## Finding a wanted maximum zone-centre phonon frequency without LO shift among crystals that contain zinc

Target: a maximum zone-centre phonon frequency without LO shift of 643 cm⁻¹, within 20 cm⁻¹. The candidates are 12 crystals that contain zinc. Their maximum zone-centre phonon frequency without LO shift is calculated one by one with PBE in GPAW. Earlier calculations give the volume per atom of each candidate. The table lists them.

```
candidate	structure	volume per atom (Å³)
ZnHgSe2	P6_3mc	26.982
ZnBeS2	P3m1	17.314
ZnSnO3	C2/m	12.682
ZnCdTe2	Pmc2_1	32.472
MgZnTe2	R3m	31.861
ZnHgS2	P3m1	23.460
ZnPt	P4/mmm	14.555
Zn2CdNi	P4/mmm	15.240
Mg2ZnCdSe4	P4mm	21.274
HgZnTe2	R3m	32.858
ZnAl2Pd	Heusler	15.040
ZnSnTeSe	P3m1	33.934
```

The candidates are crystals that contain zinc. For such crystals that contain zinc, earlier results link a larger volume per atom with a lower maximum zone-centre phonon frequency without LO shift in most cases. The choice relies on this link.

The search starts with ZnSnTeSe. The result is 179 cm⁻¹. Too low. The next pick is ZnPt, whose volume per atom is smaller, at 14.555 Å³. The result is 192 cm⁻¹. This lies below the target. The search moves to a smaller volume per atom. The candidate is ZnSnO3 (12.682 Å³), and it gives 653 cm⁻¹. The match is found. The search ends here, after three runs.